This section describes how I searched for the pressure at which the band gap of Mg2Si (antifluorite) equals 0.38 eV within 0.01 eV, with calculations at the r2SCAN+D3(BJ) level in GPAW. Only 0, 1.5, 3, 4.5 and 6 GPa can be used as settings.

At 6 GPa, the first calculation yields 0.33 eV.

The value from the first run, taken at an end of the range, was too low. The settings left to try all lie on the same side of it. Of these, 4.5 GPa is next, with a result of 0.35 eV.

The change was in the right direction but too small. Going further, to 1.5 GPa, gives 0.40 eV.

A linear estimate from the last two points gives about 2.7 GPa, so I chose the nearest available setting, 3 GPa. This yields 0.38 eV.

The value is within the tolerance, so the search was complete after four runs.